At which biaxial strain in the (001) plane does HfSiO4 (I4_1/amd) reach a mean nearest-neighbour distance of 1.6926 Å, within 0.0020 Å? We determine this by PET-OMat-S+D3(BJ) calculations with UPET 0.3.1. The runs can only be carried out at the following settings: -3, -1.5, 0, +1.5 and +3 %.

At +1.5 %, the first calculation gives 1.7231 Å.

Known from physics: stretching a crystal usually moves its atoms apart. With the current value too high, the search moves to −1.5 % and obtains 1.7026 Å.

A straight line through the last two runs reaches the target at about −3.0 %. The nearest available setting is −3 %, which gives 1.6924 Å.

The result is within the tolerance, which completes the search. In total we made three runs.

The table below lists every run described above, in the order in which it was made.

| strain (%) | mean nearest-neighbour distance (Å) |
|---|---|
| 1.5 | 1.7231 |
| −1.5 | 1.7026 |
| −3 | 1.6924 |